The aim is to find which of 14 crystals that contain arsenic has a band gap of 0.40 eV, to within 0.10 eV. The band gap is calculated for one candidate at a time with LDA in GPAW. Structural relaxation was carried out separately, with r2SCAN, before the present calculations were run. Each candidate's mean atomic mass is known beforehand and is given in the table below.

| candidate | mean atomic mass (u) |
|---|---|
| HfTiAsC (P3m1) | 78.32 |
| Sc3AgAs2Te2 (P-4m2) | 80.97 |
| Al2In2SbAsP2 (Pm) | 67.78 |
| InAs (wurtzite) | 94.87 |
| Be2SiSnAs4 (I-4) | 58.06 |
| GaAs (zinc blende) | 72.32 |
| RuAs2 (Pnnm) | 83.64 |
| Zr4GeAs7 (Pm) | 80.17 |
| KAs4ClO6 (P6/mmm) | 39.19 |
| TaNbW2As8 (Cm) | 103.41 |
| RbAsF6 (R-3) | 34.30 |
| Al4Ga2AsP5 (Cm) | 39.76 |
| B5Sb3As2 (Imm2) | 56.92 |
| In6AsN5 (P31m) | 69.49 |

For crystals that contain arsenic, previous results indicate that the band gap is mostly smaller where the mean atomic mass is higher, and the search makes use of this.

A first calculation, for Zr4GeAs7, returns 0.00 eV. Since the result is below the target, GaAs is chosen next for its lower mean atomic mass of 72.32 u. Its result is 0.31 eV. This is the crystal that was sought, and the search ends here.